## Pd (fcc): adjusting the pressure to match a given Grüneisen parameter

We want the pressure that brings the Grüneisen parameter of Pd (fcc) to 2.142, with a tolerance of 0.005. To find it, we run calculations with PBEsol in Quantum ESPRESSO at several settings. For this exercise, a calculation can be done at 0, 2, 4, 6 and 8 GPa, but not in between or beyond these values.

Our first try is at 2 GPa, and it comes out at 2.209. That is too high. From one run we cannot tell which way to go, so we try 6 GPa next. It gives 2.163. Drawing a straight line through the last two points, we expect the target near 7.8 GPa. We run the closest setting, 8 GPa, and get 2.142. This is within the tolerance, so the search ends here.

Here is the complete list of runs, in the order in which they were done.

```
pressure (GPa)  Grüneisen parameter at 300 K
2                                      2.209
6                                      2.163
8                                      2.142
```